The target is a lattice parameter a of 5.1600 Å ± 0.0300 Å for Ca (fcc). The pressure is varied, and each setting is evaluated with PET-OMAD-S in UPET 0.3.1. No settings other than 0, 2, 4 and 8 GPa are accessible in the calculations.

An initial calculation at 0 GPa resulted in 5.4513 Å.

Because pressure usually shortens the lattice parameters, a result that is too high indicates on which side the next setting lies. 4 GPa was therefore run, giving 5.1400 Å. The target of 5.1600 Å is thereby met within the tolerance, and the search was stopped.